Locating a chosen Young's modulus among crystals that contain gallium

This section searches 8 crystals that contain gallium for a crystal with a Young's modulus of 38.98 GPa, to within 8.00 GPa. Each candidate in turn is calculated in SIESTA 5.4.2 with optB88-vdW.

Earlier calculations give the formation energy of each candidate, as listed in the following table.

| candidate | structure | formation energy (eV/atom) |
|---|---|---|
| LaGaO3 | cubic perovskite | -2.93 |
| GaN | zinc blende | -0.75 |
| GaBAsP | R3m | -0.14 |
| GaBiO3 | cubic perovskite | -1.55 |
| YGaN2 | R-3m | -1.16 |
| GaInS2 | R3m | -0.70 |
| GaInS2 | P-6m2 | -0.78 |
| Ga3InSe2S2 | P3m1 | -0.67 |

Previous results for crystals that contain gallium indicate that a higher formation energy mostly comes with a lower Young's modulus. Candidates are chosen with this in mind. For YGaN2, the first candidate, the calculation gives 116.16 GPa. Being too high, the value points to a higher formation energy. Accordingly, Ga3InSe2S2 (-0.67 eV/atom) is calculated next, giving 43.12 GPa. The crystal sought is therefore this one, found within the tolerance of the target after two runs.